Screening sulfur-doped crystals for a target substitution energy

Among 8 sulfur-doped crystals, a crystal with a substitution energy of 6.70 eV, within 0.10 eV, is sought. Each candidate is calculated in turn with r2SCAN using VASP 6.6.1.

For each candidate, the distance to the site's neighbours from previous calculations is given in the table below.

```
candidate,crystal structure,defect,mean distance to neighbours (Å)
MnH4Cl2O2,C2/m,"S-doped, cell of 36 atoms",2.1975
SiGe,P3m1,"S-doped, cell of 24 atoms",2.5186
Hf2Ti2CN3,P4/mmm,"S-doped, cell of 32 atoms",2.4210
LiHF2,R-3m,"S-doped, cell of 32 atoms",1.4362
GaIn2Te3,P-3m1,"S-doped, cell of 24 atoms",2.9590
YSe,rock salt,"S-doped, cell of 32 atoms",2.7338
Sc3Al2N5,R-3m,"S-doped, cell of 40 atoms",2.3466
Sc5AlN6,P2/m,"S-doped, cell of 24 atoms",2.4045
```

Earlier results for sulfur-doped crystals show that a larger distance to the site's neighbours mostly comes with a lower substitution energy. This trend guides the choice of candidates.

For S-doped Sc5AlN6, the first candidate, the substitution energy comes out as 1.89 eV.

This is below the target, so the next candidate has a smaller distance to the site's neighbours: S-doped LiHF2, with a distance to the site's neighbours of 1.4362 Å. It gives 6.75 eV.

The result agrees with the target of 6.70 eV within the tolerance. The search ends with this crystal.